Finding a crystal with a chosen band gap among crystals of space group Pmmn that contain oxygen

The aim is to find, among 8 crystals of space group Pmmn that contain oxygen, one whose band gap comes to 2.81 eV, within 0.10 eV. I ran PBE in the unnamed plane-wave code for one candidate at a time. Here are the candidates with their volume per atom, as found in earlier calculations:

```
candidate  volume per atom (Å³)
ZnO                       13.47
Al2O5                     11.42
TiO3                      11.59
PbO                       23.17
TaNbO                     18.75
ZrPb2O5                   17.35
InCuO                     14.97
SnBi2O5                   15.23
```

In my earlier results for crystals of space group Pmmn that contain oxygen, those with a larger volume per atom mostly have a smaller band gap. I used this to guide the choice, but only within crystals of space group Pmmn that contain oxygen.

For the first candidate, ZrPb2O5, I obtained 2.36 eV.

Too low. I picked SnBi2O5 next, with a smaller volume per atom of 15.23 Å³, and obtained 2.28 eV.

SnBi2O5 did not follow the rule of thumb: its result moved away from the target. So the volume per atom is only part of the picture, and the search continued. Since the result was too low, the next candidate needed a smaller volume per atom. I chose ZnO, with 13.47 Å³, and got 0.87 eV.

Here ZnO went the wrong way, contrary to the rule of thumb. Clearly more than the volume per atom matters, and I went on from there. Since the result was too low, the next candidate needed a smaller volume per atom. I chose Al2O5, with 11.42 Å³, and got 2.88 eV.

That matches the target of 2.81 eV within the tolerance, which makes this crystal the one sought. The search took four runs.